The share of Mg replaced by Cd is adjusted until the band gap of MgZnO2 (R-3m) lies within 0.100 eV of 1.760 eV. Each run uses mBJ as implemented in VASP 6.6.1. The crystal structures had been relaxed with PBEsol before these calculations. Runs could be carried out at 0, 25, 50, 75 and 100 % and at no other setting.

At 50 %, the result is 2.420 eV. The value exceeds the target. A second setting, 75 %, is tried to see how the result responds. It gives 2.102 eV. The target has not yet been reached in this direction. Continuing to 100 % gives 1.810 eV. This result lies within the tolerance, so the search ends here.